Target: a mean nearest-neighbour distance of 2.0943 Å (within 0.0020 Å) for HfTi2NbN4 (P4mm). The biaxial strain in the (100) plane is varied and each setting is calculated with PBEsol in VASP. The answer is limited to the computed settings, which are -1.5, -0.75, 0, +0.75 and +1.5 %.

A first calculation at 0 % yields 2.1047 Å. The current result is too high, and stretching a crystal usually moves its atoms apart. The search therefore moves to −1.5 %. This gives 2.0811 Å.

Drawing a straight line through the last two runs puts the target near −0.66 %. The closest available setting is −0.75 %, which gives 2.0938 Å. With this run the target of 2.0943 Å is reached within the tolerance, after three runs in all.

In the following table, the runs are listed in the order in which they were carried out.

| strain (%) | mean nearest-neighbour distance (Å) |
|---|---|
| 0 | 2.1047 |
| −1.5 | 2.0811 |
| −0.75 | 2.0938 |